Using HSE06@PBE in GPAW, the biaxial strain in the (001) plane was adjusted from run to run to bring the band gap of AlGaIn3As3P2 (Cm) to 1.05 eV, within 0.01 eV. The calculations use structures previously relaxed with a different method, r2SCAN. The available settings are limited to 0, +1, +2 and +3 %.

At 0 %, the starting point, the result is 1.10 eV. The first run used a setting at one end of the available range, and its value was too high. Only settings on one side therefore remain, and the next is +2 %, which gives 1.05 eV. That lies close enough to 1.05 eV, and the search stops after two runs.